# The band gap of GaN (wurtzite) as a function of pressure

At what pressure would the band gap of GaN (wurtzite) reach 1.97 eV, within 0.02 eV? Calculations with PBEsol in CP2K were used to find out. Only a fixed set of settings was available for the simulations: 0, 3, 6, 9 and 12 GPa.

At 0 GPa, the starting point, the result was 1.70 eV.
An extreme setting opened the search and produced a value below the target. The next step therefore went the only way left, to 6 GPa, where the result was 1.90 eV.
A straight line through the last two runs reached the target at about 8.1 GPa. The nearest available setting was 9 GPa, which gave 1.98 eV.
That settled it. The result lay within the tolerance, and three runs had been enough.